**The pressure needed for a given mean nearest-neighbour distance of PtMo3 (Pm-3n)**

At which pressure does the mean nearest-neighbour distance of PtMo3 (Pm-3n) reach 2.5391 Å, within 0.0030 Å? Calculations with HSE06 in VASP 6.6.1 answer the question. Calculations are available only at 0, 5, 10 and 20 GPa.

Starting at 10 GPa, the result is 2.5269 Å.

So far the value is too low. It is known that pressure usually brings the atoms closer together, and this points to 5 GPa as the next setting. The calculation there gives 2.5397 Å.

This meets the target of 2.5391 Å within the tolerance, which ends the search.